# Searching crystals that contain oxygen for a chosen shear modulus

Here the target is a shear modulus of 49.24 GPa, within 3.00 GPa. There are 15 crystals that contain oxygen to choose from. We work through them one at a time with PBE in the unnamed plane-wave code. Each candidate's volume per atom is already known from earlier work. Here they are.

| candidate | structure | volume per atom (Å³) |
|---|---|---|
| LiTaO3 | Cmcm | 14.406 |
| LuYAl2O6 | P-3m1 | 11.807 |
| SrMgO2 | Pnma | 14.175 |
| La2ScAlO6 | R3 | 13.647 |
| MgZnSnO4 | Imma | 11.824 |
| Ca2PbO4 | Pbam | 14.257 |
| Sr4TaNbAl2O12 | I4/mmm | 12.341 |
| RuWO4 | Cmmm | 11.067 |
| Li2TaAsO6 | R3 | 9.823 |
| Eu3CoO4 | Pm-3m | 14.815 |
| AgSbO3 | Fd-3m | 14.183 |
| LaAl3O6 | R3 | 10.331 |
| BeAlGaO4 | P2_1/m | 11.104 |
| MgZn2O3 | P3m1 | 12.282 |
| MgTiGeSnO6 | R3 | 12.138 |

Earlier work on crystals that contain oxygen helps here. In those crystals, the shear modulus mostly falls as the volume per atom rises. So we pick candidates accordingly.

The first candidate is LaAl3O6. Its shear modulus comes out at 96.43 GPa. Too high. The next candidate should have a larger volume per atom. We take La2ScAlO6 (13.647 Å³), which gives 48.16 GPa. La2ScAlO6 meets the target with 48.16 GPa. The search took two runs.